Which of 9 crystals of space group I-42d has a minimum direct gap of 5.883 eV, within 0.100 eV? Candidates are calculated one at a time with HSE06@PBE in GPAW. For the structures, a prior PBEsol relaxation was used. The mean atomic mass of each candidate is already known and is listed below.

| candidate | mean atomic mass (u) |
|---|---|
| GaAlSb2 | 85.06 |
| LiPN2 | 16.48 |
| GaAlAs2 | 61.64 |
| GaAlP2 | 39.66 |
| MgSiSb2 | 73.98 |
| AlAgSe2 | 73.20 |
| GaAlN2 | 31.18 |
| LiAlTe2 | 72.28 |
| CaLa2S4 | 63.73 |

Among crystals of space group I-42d, a higher mean atomic mass has mostly gone with a smaller minimum direct gap in earlier results, so the choice is made with that in mind.

Starting with CaLa2S4, the result is 3.222 eV. With the value too low, LiPN2 comes next for its lower mean atomic mass of 16.48 u, and it gives 5.949 eV. This is the crystal we were looking for, so the search stops here.